Finding the pressure at which LuYAl2O6 (R32) reaches a target lattice parameter a

For LuYAl2O6 (R32), we look for the pressure that brings the lattice parameter a to 5.214 Å, allowing a deviation of 0.004 Å, and we do so by running r2SCAN calculations in VASP. The only settings at which we can run the calculation are 0, 1.5, 3 and 6 GPa.

The search opens with a run at 3 GPa, which gives 5.223 Å. So far the result is too high. Physics tells us that pressure usually shortens the lattice parameters, and following that hint we move to 6 GPa, where the value comes out at 5.203 Å. The search ends without a setting that hits the target. The results for the neighbouring settings 3 GPa and 6 GPa bracket 5.214 Å, but neither lies within the tolerance. Interpolating linearly between them, the target would be reached at about 4.3 GPa, while the closest actual result is that of 3 GPa, 5.223 Å.